### A crystal with the chosen maximum zone-centre phonon frequency without LO shift among crystals that contain antimony

The question is which of 11 crystals that contain antimony has a maximum zone-centre phonon frequency without LO shift of 209.03 cm⁻¹, within 7.00 cm⁻¹. The maximum zone-centre phonon frequency without LO shift is calculated for one candidate at a time with PET-OMAD-S in UPET 0.3.1.

The mean nearest-neighbour distance of each candidate is known from earlier calculations and is listed below.

\begin{tabular}{lr}
\hline
candidate & mean nearest-neighbour distance (Å) \\
\hline
GaInSb2 (Cm) & 2.694 \\
AlGa2Sb2As (P3m1) & 2.552 \\
AuSb2 (fluorite) & 2.932 \\
NiCuSb2 (P-3m1) & 2.567 \\
Ag3AuPb3Sb (Pmm2) & 2.934 \\
TaNbSb2 (Cm) & 2.769 \\
CaMg2Sb2 (P-3m1) & 2.914 \\
ZrSb (rock salt) & 2.887 \\
GeSnSb4S8 (Cm) & 2.520 \\
ZnInSbTe (R3m) & 2.678 \\
Sb4Te3Se3 (C2) & 2.739 \\
\hline
\end{tabular}

The choice is guided by earlier results for crystals that contain antimony. In these, crystals with a larger mean nearest-neighbour distance mostly have a lower maximum zone-centre phonon frequency without LO shift.

The first candidate is AlGa2Sb2As, and its maximum zone-centre phonon frequency without LO shift comes out as 351.12 cm⁻¹. That is too high, so the next candidate should have a larger mean nearest-neighbour distance: ZrSb, with 2.887 Å. It gives 210.46 cm⁻¹. The search is complete after two runs, since this crystal is the one that was looked for.